The question here is which of 12 films that contain gallium has an ionisation energy of 6.877 eV, within 0.040 eV. The ionisation energy is calculated one candidate at a time with PBEsol in VASP. The band gap of each candidate is already known from earlier calculations and is listed in the table below.

```
candidate          crystal structure                   film  band gap (eV)
Ga2InSb3(11-20)                 P3m1                  4.4 Å           0.98
NbGaO4(001)                     P2/c                 12.4 Å           2.63
AlGaBSb3(11-20)                 P3m1                  8.3 Å           0.42
GaAlAs2(110)                  Pmn2_1                  3.6 Å           0.28
GaIn2As3(010)                     Cc                 19.0 Å           0.45
Ga4InP5(010)                      Cm                  7.8 Å           1.16
Y2Sc4Ga3N9(10-10)                  –  8 Å, Y at the surface           0.94
Ga3As2N(11-20)                  P3m1                  3.7 Å           2.07
Ga2AsP(11-20)                    R3m                  9.8 Å           0.74
Ga4Sb3As(010)                     Cm                 10.6 Å           0.47
Ga2InAs2P(11-20)                P3m1                  8.1 Å           1.07
AlGaCu2O4(11-20)               P-3m1                  4.4 Å           0.88
```

Among films that contain gallium, a larger band gap has mostly been found together with a higher ionisation energy in earlier results, so this helped decide which candidate to try next. For the first candidate, Ga2InSb3(11-20), the calculated ionisation energy is 4.839 eV. The value is too low. The next choice is therefore Ga3As2N(11-20), which has a larger band gap of 2.07 eV, and its result is 5.548 eV. The result lies below the target, so NbGaO4(001) is tried next, as its band gap is larger (2.63 eV). It gives 6.882 eV. The result is within the tolerance, which means this crystal is the answer, found after three runs.